# Screening films with (001) faces for a chosen ionisation energy

The task is to find, among 13 films with (001) faces, a crystal with an ionisation energy of 2.95 eV, give or take 0.10 eV. We compute the candidates one by one with HSE06 in VASP. The relaxed structures come from PBEsol. Earlier calculations provide the following values of band gap for the candidates.

\begin{tabular}{lrrr}
\hline
candidate & crystal structure & film & band gap (eV) \\
\hline
CdS(001) & rock salt & 5.4 Å & 1.9 \\
Li4NF(001) & I4\_1/a & 9.8 Å & 1.6 \\
AgCl(001) & – & 11 Å, Ag at the surface & 2.6 \\
MgO(001) & – & 10 Å, Mg at the surface & 5.0 \\
Ca3AsN(001) & Pnma & 13.3 Å & 1.0 \\
La2O3(001) & P-3m1 & 12.1 Å & 5.3 \\
SnF2(001) & P4\_12\_12 & 6.1 Å & 4.0 \\
CaO(001) & – & 14 Å, Ca at the surface & 4.0 \\
RhAsTe(001) & P2\_13 & 12.3 Å & 0.6 \\
Sc3In2N5(001) & – & 11 Å, In at the surface & 1.1 \\
Rb2KI3(001) & – & 10 Å, Rb at the surface & 4.9 \\
TiGe2O6(001) & C2 & 11.6 Å & 5.3 \\
CsI(001) & rock salt & 15.3 Å & 4.9 \\
\hline
\end{tabular}

Among films with (001) faces, band gap and ionisation energy mostly rise together: a larger band gap tends to mean a higher ionisation energy. This guides our choice.

We start with SnF2(001), which gives 6.50 eV.

This is too high, so we pick a crystal with a smaller band gap: Ca3AsN(001), at 1.0 eV. It gives 2.36 eV.

A straight line through the last two results puts the target at a band gap of about 1.4 eV. Of the remaining crystals, Li4NF(001) comes nearest (1.6 eV). It gives 2.98 eV.

The result meets the target of 2.95 eV, so this is our crystal.